We search for the pressure that brings the minimum direct gap of ZnAu2SiS4 (I-42m) to 0.93 eV, with a tolerance of 0.01 eV. Each run uses r2SCAN in the unnamed plane-wave code. The calculations can be set up for the following settings and no others: 0, 2, 4 and 6 GPa.

The first run, at 0 GPa, gives 0.77 eV. The first result, taken at an end of the range, was too low. This leaves only one direction open. Running with 2 GPa gives 0.86 eV. Fitting a straight line to the last two results puts the target near 3.6 GPa. The run at 4 GPa, the nearest setting, gives 0.94 eV. This falls within the tolerance. The search is complete after three runs.